Using GPAW with GLLB-SC, we calculate the band gap of 10 crystals that contain lead one at a time, until one reaches 1.547 eV within 0.200 eV. All structures had first been relaxed with PBEsol, and the calculations were then done on those structures. Each candidate comes with a known mean atomic mass, listed here.

| candidate | structure | mean atomic mass (u) |
|---|---|---|
| PbClF | P4/nmm | 87.2 |
| Pb4SeS3 | Pm-3m | 125.5 |
| BaZr2PbO6 | P4/mmm | 62.3 |
| PbZrO3 | Cmcm | 69.3 |
| Pb3Te2Se | P-3m1 | 159.3 |
| BaPbTe2 | P4/mmm | 149.9 |
| SnPb2Te2Se | P-3m1 | 144.5 |
| PbF2 | P4_12_12 | 81.7 |
| MgPbSeS | R3m | 85.6 |
| GePbSeS | Pmc2_1 | 97.7 |

In earlier results for crystals that contain lead, crystals whose mean atomic mass is higher mostly have a band gap that is smaller. This gives us a reasonable order in which to try the candidates. The first candidate is BaZr2PbO6, and its band gap comes out as 6.074 eV. Since the value is too high, the next candidate should have a higher mean atomic mass. We take SnPb2Te2Se, with 144.5 u, which gives 0.591 eV. The last two results give a linear estimate. The target should lie at a mean atomic mass of about 130.2 u. Among those left, Pb4SeS3 is closest at 125.5 u. It yields 0.814 eV. From a linear estimate based on the last two runs, the target should lie at a mean atomic mass near 63.0 u. The closest candidate left is PbZrO3, with 69.3 u. Its result is 3.996 eV. That lies above the target, so we look for a higher mean atomic mass. The choice is GePbSeS, whose mean atomic mass is 97.7 u, and the result is 1.526 eV. This is close enough to the target, so we have found the crystal in question.